Which shear strain between [110] and [001] gives the target mean nearest-neighbour distance in Rb2TaNbO6 (P4/mmm)

At which shear strain between [110] and [001] does the mean nearest-neighbour distance of Rb2TaNbO6 (P4/mmm) reach 2.174 Å, to within 0.001 Å? Calculations with PET-OMAD-S in UPET answer this. No setting other than 0, +1.8, +3.6 and +5.4 % can be run.

Starting at 0 %, the value comes out at 2.178 Å. +3.6 % comes next and gives 2.170 Å. The opening run, made at the end of the range, came out too high, which left only one direction to search.

Drawing a straight line through the last two results puts the target near +1.8 %. At +1.8 %, the nearest available, the value is 2.174 Å. That is within the tolerance, so the search ends here.

The runs so far, listed in the order in which they were carried out.

```
strain (%)  mean nearest-neighbour distance (Å)
0                                         2.178
3.6                                       2.170
1.8                                       2.174
```